**Dependence of the electronic permittivity of Ga2TeSe2 (I4_1md) on share of Se replaced by S**

The question is which share of Se replaced by S gives Ga2TeSe2 (I4_1md) an electronic permittivity of 6.839, allowing 0.030. It is settled by PBEsol calculations in the unnamed plane-wave code. Calculations are available only at the following settings: 0, 25, 50, 75 and 100 %.

A first calculation at 75 % returns 6.988.

This is too high. A single run does not show which way to go, so a second run is made at 50 %. It gives 7.147.

Drawing a straight line through the two latest results puts the target near 98 %. At 100 %, the nearest setting, the result is 6.819.

Here the result is close enough to 6.839 to fall within the tolerance, which ends the search.

The runs described above are listed below in the order in which they were made.

| share replaced (%) | electronic relative permittivity |
|---|---|
| 75 | 6.988 |
| 50 | 7.147 |
| 100 | 6.819 |